The question was which of these 14 crystals that contain mercury reaches a Debye temperature of 246 K, give or take 4 K. I worked through them one by one with PET-OMAD-S in UPET. I already had the mean atomic mass for all of them:

```json
[
  {"candidate": "Mg3Hg", "structure": "Cu3Au type", "mean atomic mass (u)": 68.4},
  {"candidate": "Y3Mg3Ag2Hg", "structure": "Amm2", "mean atomic mass (u)": 84.0},
  {"candidate": "Mg2ZnCdHg2Te6", "structure": "Pmm2", "mean atomic mass (u)": 116.1},
  {"candidate": "Mg2ZnCdHg2Te6", "structure": "Pmn2_1", "mean atomic mass (u)": 116.1},
  {"candidate": "Zn2HgSe2S", "structure": "I-4m2", "mean atomic mass (u)": 86.9},
  {"candidate": "Zn3Cd3HgSe7", "structure": "R3m", "mean atomic mass (u)": 91.9},
  {"candidate": "BeHg3SeS3", "structure": "R3m", "mean atomic mass (u)": 98.2},
  {"candidate": "HgRhPb4", "structure": "I422", "mean atomic mass (u)": 188.7},
  {"candidate": "MgZnHgTe3", "structure": "P3m1", "mean atomic mass (u)": 112.2},
  {"candidate": "ZnHgSnSe3S", "structure": "P1", "mean atomic mass (u)": 93.4},
  {"candidate": "HgCdTe2", "structure": "P3m1", "mean atomic mass (u)": 142.1},
  {"candidate": "Cd3Hg3Te2SeS3", "structure": "P31m", "mean atomic mass (u)": 114.1},
  {"candidate": "Cd3Hg3SeS5", "structure": "P3m1", "mean atomic mass (u)": 98.2},
  {"candidate": "Ga2HgS4", "structure": "I-4", "mean atomic mass (u)": 66.9}
]
```

Among crystals that contain mercury, a higher mean atomic mass has mostly gone with a lower Debye temperature in earlier results. I let that steer which candidate to try. I started with Mg2ZnCdHg2Te6 (Pmn2_1), whose Debye temperature came out at 154 K. Too low. Next I took Ga2HgS4, whose mean atomic mass is lower (66.9 u), and got 248 K. So this one fits, and I did not need to look further.